Searching crystals that contain titanium for a chosen maximum zone-centre phonon frequency without LO shift

Calculations with SevenNet-0 in SevenNet 0.13.0 are used to find which of 9 crystals that contain titanium has a maximum zone-centre phonon frequency without LO shift of 622 cm⁻¹. Candidates are taken one by one, and a deviation of up to 20 cm⁻¹ is accepted.

The table below gives the volume per atom of every candidate, taken from earlier calculations.

<table>
<tr><th>candidate</th><th>volume per atom (Å³)</th></tr>
<tr><td>TiZn2Co (P4/mmm)</td><td>13.4</td></tr>
<tr><td>TiCu2Pt (F-43m)</td><td>13.9</td></tr>
<tr><td>Ti2Pb2P3F3 (Pmmm)</td><td>17.6</td></tr>
<tr><td>TiTa4WC6 (C2/m)</td><td>11.0</td></tr>
<tr><td>Y2TiAlO6 (Fm-3m)</td><td>11.0</td></tr>
<tr><td>ZrTiCN (P4/mmm)</td><td>11.5</td></tr>
<tr><td>Ti2AlO5 (Cmcm)</td><td>11.1</td></tr>
<tr><td>Zr2TiWSi4 (Pm)</td><td>16.1</td></tr>
<tr><td>HfTi2NbO8 (Cmm2)</td><td>11.6</td></tr>
</table>

Previous results for crystals that contain titanium suggest a link: a larger volume per atom mostly comes with a lower maximum zone-centre phonon frequency without LO shift. The choice of candidates follows this.

1. First comes TiZn2Co, with a maximum zone-centre phonon frequency without LO shift of 234 cm⁻¹.
2. Since the value is too low, TiTa4WC6 is chosen next for its smaller volume per atom, 11.0 Å³. It gives 619 cm⁻¹.

That matches the target of 622 cm⁻¹, so this is the crystal sought. The search stops here.